**Finding a crystal with a wanted ionisation energy among films with (110) faces**

Sought: a crystal among 10 films with (110) faces with an ionisation energy of 8.25 eV, to within 0.10 eV. Calculations use PBE in GPAW 26.7.0, one candidate after another. Earlier calculations supply the band gap for all candidates, which are listed here.

```
candidate     crystal structure                     film  band gap (eV)
Li2BrCl(110)             P4/mmm                   10.7 Å           5.32
KNaGeF6(110)              F-43m                   11.7 Å           5.25
AlCuS2(110)               I-42d                    7.5 Å           1.79
NbNO(110)                I4_1md                    4.2 Å           1.06
MgSe(110)           zinc blende                    4.2 Å           3.09
ZnO(110)                      –  10 Å, Zn at the surface           1.14
InP(110)            zinc blende                   12.6 Å           1.01
SiSe2(110)                I-42d                   12.1 Å           1.97
K2SiF6(110)                   –   12 Å, F at the surface           6.69
InAgSe2(110)              I-42d                    4.4 Å           1.77
```

Earlier results for films with (110) faces link band gap and ionisation energy: where the band gap is larger, the ionisation energy is mostly higher. This rule guides the search. Calculated first, InAgSe2(110) gives an ionisation energy of 5.84 eV. That lies below the target. Choosing a larger band gap leads to K2SiF6(110), at 6.69 eV, which gives 8.26 eV. This crystal meets the target within the tolerance, which ends the search.